## Biaxial strain in the (001) plane as a control on the volume per atom of Ga2Cu (P4/mmm)

We want the volume per atom of Ga2Cu (P4/mmm) at 15.2 Å³, within 0.1 Å³. Calculations with r2SCAN in VASP 6.6.1 tell us which biaxial strain in the (001) plane achieves this. Runs are available at 0, +1.5, +3 and +4.5 % and at no other setting, so the answer must be one of these.

We start with +1.5 % and obtain 15.5 Å³. The value so far is too high. Since stretching a crystal usually gives it more volume, we move to 0 %, which gives 15.2 Å³. With this value inside the tolerance, the search is complete after two runs.